Calculations with r2SCAN in VASP were made one candidate at a time to find which of 11 crystals of three elements had a minimum optical phonon frequency of 162.49 cm⁻¹, with a tolerance of 8.00 cm⁻¹. For each candidate, the bulk modulus was available from previous calculations, as the table shows.

```
candidate         structure  bulk modulus (GPa)
NbSiAs               P4/nmm               160.2
Rb2PtC2               P-3m1                40.0
NiAu2Sn              P4/mmm               139.6
CoPtO2                 R-3m               265.3
CsCdCl3    cubic perovskite                35.8
Si6GeSn                 R3m                84.5
B4P3N                 P-43m               195.6
NbAg3S4               P-43m                25.0
HfTaB2               P4/mmm               219.5
TaNbC2               P4/mmm               325.3
BPO4                    I-4                63.9
```

Previous results had indicated that, among crystals of three elements, a higher bulk modulus usually meant a higher minimum optical phonon frequency, and candidates were chosen with this in view.

For CsCdCl3, the first candidate, the minimum optical phonon frequency was 53.35 cm⁻¹. Since the result was too low, the search moved to NiAu2Sn, a crystal with a higher bulk modulus of 139.6 GPa. Its value was 13.16 cm⁻¹. For NiAu2Sn, the value moved away from the target rather than toward it. This showed that the bulk modulus did not decide everything, and the search was continued. As the value was below the target, CoPtO2 was calculated next, having a higher bulk modulus, 265.3 GPa. It gave 162.76 cm⁻¹. With this, the crystal in question had been found, and the search concluded.